### Finding the thickness of a film with (101) faces that gives Sc2Sb (P4/nmm) a chosen mean nearest-neighbour distance

We want to find the thickness of a film with (101) faces at which Sc2Sb (P4/nmm) has a mean nearest-neighbour distance of 2.8528 Å, give or take 0.0002 Å. The runs use r2SCAN in the unnamed code. The choice is limited to 3.7, 7.3, 11 and 14.7 Å. Runs at other settings are not possible.

The search begins at 7.3 Å, with a result of 2.8534 Å. Too high so far. We need a second point to see the trend, and a run at 3.7 Å gives 2.8528 Å. This meets the target of 2.8528 Å within the tolerance, so no further runs are needed.